**Which of the crystals that contain sodium has the wanted band gap**

Here is how I searched 14 crystals that contain sodium for a band gap of 1.301 eV, within 0.200 eV. The runs used LDA in Elk 10.4.9, one candidate at a time. All crystal structures come from an earlier relaxation with PBE. Each candidate's mean atomic mass was already available:

| candidate | structure | mean atomic mass (u) |
|---|---|---|
| Na2S | antifluorite | 26.01 |
| NaCl | P6_3/mmc | 29.22 |
| NaCl | rock salt | 29.22 |
| NaSrP | P-62m | 47.19 |
| Na3I2Cl | P-3m1 | 59.70 |
| NaFeN | P6_3mc | 30.95 |
| KNaNbSbO6 | F-43m | 37.27 |
| NaMgF3 | cubic perovskite | 20.86 |
| Na2InTl | F-43m | 91.30 |
| NaAlO2 | R-3m | 20.49 |
| Na2CaIN | P4/mmm | 45.39 |
| NaLiTiCu2Se4 | P-42m | 57.86 |
| NaTiCu3Se4 | P-43m | 64.15 |
| CsNaHI | P4mm | 70.95 |

Earlier results help here. For crystals that contain sodium, those with a higher mean atomic mass mostly show a smaller band gap. So the mean atomic mass guides the search.

The first run was for NaCl (rock salt). It gave a band gap of 4.590 eV. That is too high, so I picked a crystal with a higher mean atomic mass: NaTiCu3Se4, at 64.15 u. It gave 1.228 eV. This one fits, so I stopped here.